The question here: at what pressure does the density of W6Mo (C2/m) reach 18.385 g/cm³, within 0.030 g/cm³? We answer it with WC calculations in SIESTA 5.4.2. Calculations can be done at 0, 3, 6 and 12 GPa and at no other settings.

A first run at 0 GPa comes out at 18.052 g/cm³. We are too low at the moment. Recall that pressure raises the density. Following that, we try 6 GPa next, which gives 18.377 g/cm³. That is within the tolerance, so the search ends here after two runs.